Debye temperature among crystals that contain palladium

Target: Debye temperature of 292.0 K, tolerance 3.0 K, among 12 crystals that contain palladium. Debye temperature is computed per candidate, using EAM in LAMMPS 22 Jul 2025.

Mean atomic mass, already available, per candidate:

\begin{tabular}{lr}
\hline
candidate & mean atomic mass (u) \\
\hline
Ni2PdPt (I4/mmm) & 104.72 \\
NiCuAgPd (Cm) & 84.13 \\
Fe3CoNi5Pd3 (Pmm2) & 69.93 \\
FeNi4Pd2Pt (P4mm) & 87.32 \\
Fe3Pd5 (Pm) & 87.45 \\
Co7Pd6Pt (P4/mmm) & 89.01 \\
Fe2Pd (C2/c) & 72.70 \\
CoNiPd2Pt2 (P4mm) & 120.10 \\
Fe2Co5Pd3 (P3m1) & 72.56 \\
Au7Pd (Fm-3m) & 185.65 \\
FePd3 (P4/mmm) & 93.78 \\
Fe2PdPt (Cmmm) & 103.30 \\
\hline
\end{tabular}

Earlier results for crystals that contain palladium show that a higher mean atomic mass mostly comes with a lower Debye temperature. This guides the choice of candidate.

Run 1, Co7Pd6Pt: 339.1 K. This is too high, so a crystal with a higher mean atomic mass comes next: CoNiPd2Pt2, whose mean atomic mass is 120.10 u. It gives 290.9 K. That matches the target of 292.0 K, so this crystal is the answer. Search closed after two runs.